Crystals of space group R3m screened for a target band gap

This search covers 9 crystals of space group R3m. The goal is a band gap of 7.2 eV, within 0.1 eV. Candidates are calculated one at a time with G0W0@LDA in ABINIT. The structures used here come from an earlier relaxation with PBE.

The mean atomic mass is already known for each candidate. The table lists it.

| candidate | mean atomic mass (u) |
|---|---|
| KNbO3 | 36.00 |
| LiNbO3 | 29.57 |
| KNbSe3 | 73.78 |
| CsGeCl3 | 62.38 |
| KNO3 | 20.22 |
| NaNbO3 | 32.78 |
| Al2AsP | 39.96 |
| AlInP2 | 50.94 |
| Ga2AsP | 61.34 |

The choice is guided by earlier results for crystals of space group R3m. In those, the mean atomic mass and the band gap mostly move in opposite directions. A higher mean atomic mass therefore points to a smaller band gap.

We start with KNbSe3. The result is 0.8 eV.

The result is below the target. The next candidate should have a lower mean atomic mass. We take LiNbO3, whose mean atomic mass is 29.57 u. It gives 4.6 eV.

We are below the target. Next is KNO3, with a lower mean atomic mass of 20.22 u. Its result is 7.2 eV.

This is the crystal we were looking for. The search stops here.